The volume per atom of CaWO4 (I4_1/a) depends on the biaxial strain in the (001) plane. Using PET-OMat-S in UPET, we search for the setting that brings it to 13.25 Å³, within 0.02 Å³. Only the settings -3, -2, -1 and 0 % can be used in the calculations.

We begin at -1 % and obtain 13.40 Å³. It is known that stretching a crystal usually gives it more volume. With the present value too high, the search therefore continues with -2 %, and the result is 13.24 Å³. The result falls within the tolerance, and the search stops after two runs. By interpolation, the setting giving exactly 13.25 Å³ is about -1.94 %.